We set out to find which strain along [001] under uniaxial stress gives AlIn5P6 (Cm) a volume per atom of 25.001 Å³, within 0.020 Å³, by calculating with r2SCAN in VASP 6.6.1. Only certain settings are open to the calculations here, namely -1.5, 0, +1.5 and +3 %.

We begin at +1.5 %, which yields 24.871 Å³.

At this point the value is too low. It is well established that stretching a crystal usually gives it more volume, so +3 % is the sensible next step. It gives 24.990 Å³. Close enough to the target of 25.001 Å³, that result ends the search.